My aim was a crystal with a substitution energy of 3.52 eV, within 0.20 eV, chosen from 13 aluminium-doped crystals. I calculated each candidate's substitution energy in turn with MACE-MPA-0 in MACE. Before choosing, it helps to look at the change in volume per atom of the candidates, which earlier calculations have already supplied. The table below gathers them.

| candidate | crystal structure | defect | change in volume (%) |
|---|---|---|---|
| BN | wurtzite | Al-doped, cell of 48 atoms | 2.983 |
| Si3Ge | P3m1 | Al-doped, cell of 36 atoms | 0.827 |
| HfGe2SnO8 | I-4 | Al-doped, cell of 48 atoms | -0.266 |
| MgZn5O6 | P3m1 | Al-doped, cell of 36 atoms | -0.452 |
| TiPtGe | half-Heusler | Al-doped, cell of 24 atoms | -0.012 |
| SiGe3 | R3m | Al-doped, cell of 28 atoms | 0.914 |
| TiSiO4 | P2 | Al-doped, cell of 36 atoms | -1.796 |
| Nb | bcc | Al-doped, cell of 32 atoms | -0.614 |
| TiZn2O4 | P4_122 | Al-doped, cell of 28 atoms | -1.336 |
| Zn2CdO3 | P3m1 | Al-doped, cell of 24 atoms | -3.715 |
| Ga2InCuO4 | P-6m2 | Al-doped, cell of 32 atoms | -0.993 |
| VB2 | P6/mmm | Al-doped, cell of 24 atoms | 4.993 |
| KMgF3 | cubic perovskite | Al-doped, cell of 35 atoms | 0.674 |

Earlier results offer a useful hint for aluminium-doped crystals. Those with a larger change in volume per atom mostly also have a higher substitution energy, so I chose with that in mind.

The first candidate is Al-doped BN, and its substitution energy comes out as 2.57 eV.

The value is too low, so the next candidate has a larger change in volume per atom: Al-doped VB2, at 4.993 %, giving 3.58 eV.

That meets the target of 3.52 eV, so this crystal is the one.